Identifying a candidate with the required electron affinity among films that contain cadmium

This section searches 10 films that contain cadmium for one with an electron affinity of 5.22 eV within 0.07 eV. Each candidate's electron affinity is calculated in turn with LDA, using GPAW 26.7.0. The band gap of each candidate is known from earlier calculations and is listed below.

| candidate | crystal structure | film | band gap (eV) |
|---|---|---|---|
| Zn2CdTe3(11-20) | P3m1 | 4.3 Å | 2.16 |
| ZnCd2Sn3O9(0001) | – | 15 Å, Zn at the surface | 1.58 |
| MgCdS2(11-20) | P3m1 | 4.0 Å | 2.83 |
| ZnCdO2(11-20) | R3m | 8.3 Å | 0.74 |
| CdHgTeS(11-20) | P3m1 | 4.3 Å | 1.81 |
| Cd3Te2S(10-10) | – | 12 Å, S at the surface | 0.91 |
| Cd2TeSe(11-20) | P3m1 | 6.6 Å | 1.67 |
| MgZn2CdO4(11-20) | P3m1 | 6.5 Å | 1.45 |
| SrCd2Sn3O9(0001) | – | 15 Å, Sr at the surface | 1.69 |
| CdSb(100) | Pbca | 12.8 Å | 0.56 |

For films that contain cadmium, previous results indicate that the electron affinity is mostly smaller where the band gap is larger, and the search makes use of this. Cd3Te2S(10-10) is taken first, and its electron affinity is 4.82 eV. The value falls short of the target, so the next candidate should have a smaller band gap. ZnCdO2(11-20), at 0.74 eV, gives 5.22 eV. This crystal is therefore the one being looked for.